At which strain along [001] under uniaxial stress does La2AlRuO6 (I4/m) reach a mean nearest-neighbour distance of 2.040 Å, within 0.001 Å? We answer this with MACE-MPA-0 calculations in MACE 0.3.16. Any run has to use one of -2.4, -1.2, 0, +1.2 and +2.4 %.

First, at −2.4 %: 2.022 Å. Next comes −1.2 %, chosen because stretching a crystal usually moves its atoms apart and the value so far is too low. This run gives 2.031 Å. The linear estimate from the last two runs is about 0.0 %. At 0 %, the nearest setting available, the result is 2.040 Å. The target of 2.040 Å is thus met within the tolerance after three runs.

The runs described above are listed below in the order they were made.

```
strain (%)  mean nearest-neighbour distance (Å)
−2.4                                      2.022
−1.2                                      2.031
0                                         2.040
```